# Minimum direct gap of Mg2GeSnN4 (Pc) as a function of biaxial strain in the (100) plane

At which biaxial strain in the (100) plane does the minimum direct gap of Mg2GeSnN4 (Pc) reach 1.518 eV, within 0.010 eV? This is determined by calculations with PBEsol+D3 in SIESTA. Relaxation of the crystal structures had been carried out with PBE in advance. No settings other than -0.75, 0, +0.75 and +1.5 % were considered in the calculations.

A first run is made at -0.75 %. It gives 1.742 eV. The extreme setting used first gave too high a value. Consequently, only the settings on one side were left to be tried, and the run with 0 % followed, yielding 1.714 eV.

Continuing in the same direction, a run at +0.75 % is made, as the last step fell short. It yields 1.619 eV. The last two runs, joined by a straight line, place the target at about +1.55 %. At +1.5 %, the nearest setting available, 1.521 eV is obtained. The target 1.518 eV is thereby reached within the tolerance, and no further runs were made.